The density of states near the Fermi level of crystals that contain barium and the search for a target value

The question is which of 9 crystals that contain barium reaches a density of states near the Fermi level of 0.51 states/eV per atom, with a tolerance of 0.02 states/eV per atom. LDA calculations in GPAW test one candidate at a time. The structures used here had earlier been relaxed with PBEsol.

Already available for each candidate is its mean atomic mass, as follows.

| candidate | mean atomic mass (u) |
|---|---|
| BaFe2As2 (I4/mmm) | 79.77 |
| BaLaSi4 (P2/m) | 64.76 |
| BaMn2Sb2 (I4/mmm) | 98.15 |
| Ba2TiTaO6 (P4/mmm) | 59.95 |
| Ba2VAsN4 (P4mm) | 57.07 |
| BaRu2P2 (I4/mmm) | 80.28 |
| Ba2TaVO6 (P4/mmm) | 60.25 |
| BaFe2P2 (I4/mmm) | 62.19 |
| BaMgPCl (P4/nmm) | 57.01 |

The choice rests on earlier results for crystals that contain barium, in which a higher mean atomic mass mostly comes with a higher density of states near the Fermi level.

1. The search starts with BaMn2Sb2, which gives 1.00 states/eV per atom.
2. That is too high, so a crystal with a lower mean atomic mass comes next: BaFe2As2, with 79.77 u. It gives 0.65 states/eV per atom.
3. That lies above the target. Choosing a lower mean atomic mass leads to BaLaSi4, at 64.76 u, which gives 0.50 states/eV per atom.

It is therefore the crystal that was sought, and no further candidates need checking.